The task was to set the share of P replaced by As so that Cd2SiGeP4 (I-4) had a density of 4.6 g/cm³, within 0.1 g/cm³. Calculations with PBEsol in CP2K answered it. Runs were possible only at 0, 25, 50, 75 and 100 %.

At 0 %, the first run gave 4.3 g/cm³. The first run had used the setting at one end of the range. Its result was too low. Only settings on one side were left. The next was 25 %. It gave 4.5 g/cm³. That met the tolerance. The search was over after two runs.